The question for Al3CoCuRu (Amm2) is at which strain along [100] under uniaxial stress its volume per atom reaches 12.88 Å³, within 0.01 Å³. We answer it with PBE calculations in GPAW. It is worth keeping in mind that the runs are limited to a fixed set of settings, namely -2.4, -1.2, 0, +1.2 and +2.4 %.

The search begins at 0 %, where the value is 12.92 Å³.

Our current result is too high. We know from physics that stretching a crystal usually gives it more volume. This points to −2.4 % as the next setting, and the calculation gives 12.83 Å³.

Drawing a straight line through the last two results, we expect the target near −1.1 %. We run the closest available setting, −1.2 %, and obtain 12.88 Å³.

With this value inside the tolerance, the search is complete after three runs.